Task: tune the biaxial strain in the (001) plane until In3As2P (Pmm2) has a strain normal to the plane of -1.8 %, within 0.3 %. All runs are MACE-MPA-0 in MACE. The available settings are limited to -2, -1, +1 and +2 %, and the answer must be sought among these.

Run 1 at -2 % gives 2.6 %. +1 % is the next setting to try, since the current value is too high and a crystal that is stretched in a plane usually gets thinner across it. It comes out at -1.3 %.

The last step helped but didn't reach the target. Next, +2 %, with -2.6 %. No setting hits the target. +1 % and +2 % are neighbours and their results bracket -1.8 %, yet both miss the tolerance. Best of the two is +1 % with -1.3 %. Interpolating linearly, the target would be reached at about +1.4 %.